Which strain along [11-20] under uniaxial stress gives ZnSe (P6_3mc) a minimum direct gap of 2.940 eV, to within 0.005 eV? We find out by calculating with HISS in the unnamed plane-wave code. We take the crystal structures as relaxed beforehand with PBEsol, and compute everything here on top of them. We can only run calculations at -2.4, -1.6, -0.8 and 0 %, so those are the settings we have to work with.

The first run, at 0 %, gives 2.962 eV.

Starting at an end of the range, we get a value that is too high. That leaves one direction to search in. -0.8 % comes next and gives 2.937 eV. That is within the tolerance, so we stop here after two runs.